This search determines which of 9 crystals of space group Cm reaches a maximum zone-centre phonon frequency without LO shift of 370.98 cm⁻¹ within 20.00 cm⁻¹. The maximum zone-centre phonon frequency without LO shift is obtained with PBE in the unnamed code, for one candidate per run.

The following table gives the mean atomic mass of every candidate, which is available in advance.

```
candidate	mean atomic mass (u)
Mg2ZnCdO4	36.30
Ag4GeCS6	59.04
YInB2N4	35.17
GaIn3P4	67.26
Si3Ge3Sn2C2	56.36
Al2B3P2N3	19.04
AlGaIn2O6	42.23
Sc2Ga3InN6	41.50
TiNbSiGe	60.37
```

Earlier results for crystals of space group Cm show that those with a higher mean atomic mass mostly have a lower maximum zone-centre phonon frequency without LO shift. This guides the choice of candidates.

Starting with YInB2N4, the calculation yields a maximum zone-centre phonon frequency without LO shift of 1242.72 cm⁻¹. Above target. Selecting a higher mean atomic mass: TiNbSiGe, mean atomic mass 60.37 u, result 371.24 cm⁻¹. This is the crystal that was looked for. No further candidates are examined.